The aim is to find the biaxial strain in the (001) plane that brings the minimum direct gap of ZnInSiN3 (Cc) to 2.908 eV within 0.010 eV. We calculate this with G0W0@PBE in VASP 6.6.1. Before these calculations, the crystal structures are relaxed with r2SCAN. We compute this quantity only at -1.2, 0, +1.2 and +2.4 %.

A first calculation at 0 % gives 2.983 eV. The value exceeds the target. Since one run does not reveal the direction, we calculate a second point at -1.2 % and obtain 3.031 eV. A straight line through the last two runs reaches the target at about +1.9 %. The nearest available setting, +2.4 %, gives 2.782 eV. With the target between the values at 0 % and +2.4 %, the next run goes to +1.2 %. It yields 2.905 eV. The result meets the tolerance, and no further runs are needed. Interpolating between the runs places a value of exactly 2.908 eV at about +1.15 %.